## Results of the effective electron mass search over crystals of space group Fm-3m

Here is the search for an effective electron mass of 0.332 mₑ, within 0.010 mₑ, among 9 crystals of space group Fm-3m. Each candidate was calculated in turn with r2SCAN in GPAW.

The table below collects the band gap of the candidates from earlier calculations.

```
candidate   band gap (eV)
Sr2YSbO6              4.7
RbKCa2F6              7.2
Rb2AgSbBr6            1.1
Cs2SnI6               0.4
CsTlBr3               0.6
Na3YBr6               3.8
Cs2SnCl6              3.2
Mg2HfTiO6             2.0
Cs2SnBr6              1.8
```

Earlier results for crystals of space group Fm-3m show that those with a larger band gap mostly have a larger effective electron mass as well, so I used that to guide the choice.

Sr2YSbO6 came first and gave 0.376 mₑ. The value was above the target. Going to a smaller band gap meant Na3YBr6, at 3.8 eV, which gave 0.435 mₑ. The result for Na3YBr6 moved away from the target, against the rule of thumb, so the band gap is clearly not all that counts. With the result too high, Mg2HfTiO6 came next because of its smaller band gap (2.0 eV). It gave 0.327 mₑ. That matches the target of 0.332 mₑ, so the search among the crystals ended here after three runs.